For In3TeSeS (Cm), the biaxial strain in the (100) plane giving a density of 5.34 g/cm³, to within 0.01 g/cm³, was sought through a series of calculations with PBE+D3(BJ) in the unnamed code. The runs were restricted to the following settings: -1, 0, +1 and +2 %.

The run at +1 % came first and gave 5.18 g/cm³. The value so far was too low. Since stretching a crystal usually lowers its density, the next run used -1 %, which gave 5.34 g/cm³. The result lay within the tolerance around the target of 5.34 g/cm³, so no further run was made.